The question is which of 11 crystals of space group I4/mmm that contain tin has an elastic constant C13 of 83 GPa, to within 3 GPa. We answer it with PET-MAD-S 1.6 calculations in UPET 0.3.1, one candidate at a time.

The following table gives the mean nearest-neighbour distance of each candidate as obtained in earlier calculations.

<table>
<tr><th>candidate</th><th>mean nearest-neighbour distance (Å)</th></tr>
<tr><td>SnPb4Te5</td><td>3.2386</td></tr>
<tr><td>SnPb4Se5</td><td>3.0561</td></tr>
<tr><td>Cu2Sn</td><td>2.5821</td></tr>
<tr><td>InCuSn</td><td>2.8102</td></tr>
<tr><td>Rh2IrSn</td><td>2.7633</td></tr>
<tr><td>Sn5Te4S</td><td>3.0623</td></tr>
<tr><td>CuAgSn</td><td>2.7176</td></tr>
<tr><td>SnPb2TeSe2</td><td>3.0805</td></tr>
<tr><td>BaSn2P2</td><td>2.8811</td></tr>
<tr><td>Sn3Te2S</td><td>3.0009</td></tr>
<tr><td>Cd2SnTe3</td><td>3.0428</td></tr>
</table>

Earlier results for crystals of space group I4/mmm that contain tin show that those with a larger mean nearest-neighbour distance mostly have a lower elastic constant C13, and this trend guides the choice among the candidates.

We start with SnPb4Te5, whose elastic constant C13 comes out at 5 GPa. To bring the value up, we select BaSn2P2, whose mean nearest-neighbour distance of 2.8811 Å is smaller, and obtain 17 GPa. This is too low, so we turn to a crystal with a smaller mean nearest-neighbour distance: Cu2Sn, with 2.5821 Å, gives 83 GPa. This crystal therefore matches the target of 83 GPa, and the search stops after three runs.